We asked at which strain along [111] under uniaxial stress the minimum direct gap of GaSb (zinc blende) reaches 1.41 eV, to within 0.01 eV, and answered this with PBE0 calculations in VASP. All structures were taken from an earlier relaxation with PBEsol. The setting can take only the values 0, +0.75, +1.5 and +2.25 %, and no other values were available for the calculations.

The first run, at 0 %, gives 1.55 eV.

Because the first run was made at an extreme setting and its value came out too high, the search can move in one direction only. With +0.75 %, the result is 1.49 eV.

The linear estimate based on the last two runs is about +1.75 %. At +1.5 %, the nearest setting available, the result is 1.41 eV.

This value is close enough to the target of 1.41 eV, and no further runs are needed.

All of the runs described in this section are summarized below, in the sequence in which they were performed.

| strain (%) | minimum direct gap (eV) |
|---|---|
| 0 | 1.55 |
| 0.75 | 1.49 |
| 1.5 | 1.41 |